TiPtGe (half-Heusler): share of Pt replaced by Ni required for a target Poisson's ratio

The task is to find the share of Pt replaced by Ni that brings the Poisson's ratio of TiPtGe (half-Heusler) to 0.3240, within 0.0030, with r2SCAN calculations in the unnamed code. Calculations are available only at 0, 25, 50, 75 and 100 %.

The first run, at 75 %, gives 0.2756. The value falls short of the target, and the way to go is not yet known. A run at 100 % gives 0.2536. By a linear estimate from the last two runs, the target lies at about 20 %. The nearest setting, 25 %, yields 0.3068. A straight line through the last two runs reaches the target at about 1 %. The nearest available setting, 0 %, gives 0.3224. This lies within the tolerance, and the search ends after four runs.